# The share of Te replaced by Bi at which BeTe (wurtzite) reaches the lattice parameter c I was after

Using GFN1-xTB in tblite 0.8.0, I looked for the share of Te replaced by Bi at which the lattice parameter c of BeTe (wurtzite) equals 6.5765 Å to within 0.0200 Å. I could only run the calculations at 0, 5.56, 12.5 and 25 %, so the answer has to come from those settings.

At 12.5 %, the result is 6.5251 Å.

The value is below the target. With only one point I cannot yet tell the direction, so my second run is at 5.56 %, giving 6.4829 Å.

Fitting a straight line to the last two runs points to about 21.0 %. The nearest setting, 25 %, gives 6.6450 Å.

The search finishes without a match. The target of 6.5765 Å falls between the results for the neighbouring settings 12.5 % and 25 %, yet both miss it by more than the tolerance. I would pick 12.5 %, at 6.5251 Å, as the closest, and a straight line between the two results crosses the target at roughly 17.9 %.